Screening of films that contain magnesium by electron affinity

The task is to identify which of 10 films that contain magnesium reaches an electron affinity of 3.54 eV within 0.03 eV. Calculations with PBEsol in VASP 6.6.1 treat one candidate at a time. Earlier calculations provide the band gap for all candidates. These values are collected below.

| candidate | crystal structure | film | band gap (eV) |
|---|---|---|---|
| MgBeSe2(11-20) | P3m1 | 9.7 Å | 2.910 |
| MgHg4S5(100) | I-4m2 | 4.1 Å | 1.353 |
| MgZn2Te2Se(100) | Imm2 | 4.3 Å | 2.426 |
| MgGeN2(100) | Pna2_1 | 8.2 Å | 1.376 |
| MgTe(10-10) | P6_3mc | 3.9 Å | 2.815 |
| Mg2CdO3(100) | C2/m | 6.6 Å | 1.616 |
| Mg4CdS5(100) | I-4m2 | 6.0 Å | 2.591 |
| MgS(001) | rock salt | 5.2 Å | 3.263 |
| MgZn3HgS5(11-20) | R3m | 3.9 Å | 2.418 |
| MgVO3(110) | Cmcm | 9.3 Å | 0.447 |

For films that contain magnesium, earlier results indicate that the band gap and the electron affinity mostly move in opposite directions: a larger band gap tends to accompany a smaller value of electron affinity. The choice of candidates follows this. The calculation for MgTe(10-10), taken first, yields 3.03 eV. Too low a value calls for a smaller band gap, so MgGeN2(100) (1.376 eV) follows. It gives 3.54 eV. With this result the search for a crystal matching 3.54 eV is complete.